The density of AlAs (rock salt) is to be brought to 3.91 g/cm³, within 0.08 g/cm³, by choosing the share of As replaced by P. The calculations use GPAW 26.7.0 with PBEsol. Calculations can be done at 0, 25, 50, 75 and 100 % and at no other setting.

A first calculation at 100 % yields 3.01 g/cm³. A value that is too low at the outermost setting leaves a single direction open. The search therefore continues with 75 % and obtains 3.46 g/cm³. A straight line through the last two runs reaches the target at about 50 %. The nearest setting available is 50 %, which gives 3.89 g/cm³. This is within the tolerance, and the search ends.